### Searching among crystals of three elements for a target minimum direct gap

We search 13 crystals of three elements for one with a minimum direct gap of 2.7 eV to within 0.1 eV. Candidates are calculated one after another using r2SCAN in VASP.

For each candidate, the mean nearest-neighbour distance from earlier calculations is given in the table below.

```
candidate  structure  mean nearest-neighbour distance (Å)
Cd6Se5S           R3                                 2.61
MgSc2O4       I4/mmm                                 1.89
Si3Ge4Sn        Amm2                                 2.43
ZnSnN2        P2_1/c                                 2.03
Cs3NiF5       P4/mbm                                 2.33
K2ZnF4        I4/mmm                                 2.19
AlIn2Sb3        P3m1                                 2.75
Mg6Sb3As        R-3m                                 2.73
Hf3GeO8         Pmmm                                 2.01
Cs2PtF6        P-3m1                                 2.22
NbCu3S4        P-43m                                 2.33
ZrSiO4          P2_1                                 1.78
In2BP3          Imm2                                 2.18
```

For crystals of three elements, earlier results indicate that the minimum direct gap is mostly smaller when the mean nearest-neighbour distance is larger. The search makes use of this.

We start with Cd6Se5S, which gives 1.2 eV. The value falls short of the target, so we turn to a smaller mean nearest-neighbour distance and calculate Cs3NiF5 (2.33 Å), which yields 1.9 eV. From the last two results, a linear estimate suggests a mean nearest-neighbour distance of about 2.01 Å. We therefore calculate Hf3GeO8, whose mean nearest-neighbour distance of 2.01 Å is the closest left, and obtain 2.2 eV. With the result below the target, we continue with MgSc2O4, whose mean nearest-neighbour distance is smaller at 1.89 Å. It gives 3.5 eV. For the wanted crystal, the guiding rule and the computed results point to a mean nearest-neighbour distance in the range from 1.89 Å to 2.01 Å. None of the candidates not yet tried lies within that range, and so the search stops after the four runs. The nearest value we obtained was 2.2 eV, for Hf3GeO8.